Among 11 crystals that contain cobalt, we search for one with a volume per atom of 10.93 Å³ within 0.30 Å³, calculating each candidate separately with r2SCAN in VASP. We start from the mean atomic mass, which is known for all candidates:

```
candidate    structure  mean atomic mass (u)
Co2NiPtGe8        C2/m                  79.4
Ti4AlCoN2        P-6m2                  38.2
CoNiSn8           C222                 106.7
CoNiAu2Sn4        P2/m                 123.3
FeCo3       Cu3Au type                  58.2
ZrGaCo2        Heusler                  69.7
Ti2CoO4         spinel                  31.2
Ti2Co3Ir3         R-3m                 106.1
MnCoPdPt          Pmmm                 103.8
HfCoIrSi2         Cmme                  97.2
CoPd              Pmma                  82.7
```

Since earlier results for crystals that contain cobalt show that a higher mean atomic mass mostly comes with a larger volume per atom, the mean atomic mass serves as a guide. We begin with Ti2Co3Ir3 and obtain 12.98 Å³. To bring the value down, CoPd is calculated (mean atomic mass 82.7 u, lower): 13.17 Å³. Here the rule of thumb fails: CoPd lies further from the target, so more than mean atomic mass matters. The search proceeds. To bring the result down, the search picks a crystal with a lower mean atomic mass: ZrGaCo2 (69.7 u). It gives 13.68 Å³. Contrary to expectation, ZrGaCo2 takes us further from the target, a sign that mean atomic mass is not all that counts. We continue searching. To bring the result down, the search picks a crystal with a lower mean atomic mass: Ti4AlCoN2 (38.2 u). It gives 12.31 Å³. To bring the result down, the search picks a crystal with a lower mean atomic mass: Ti2CoO4 (31.2 u). It gives 10.81 Å³. Here we have found the crystal in question, and no further run is needed.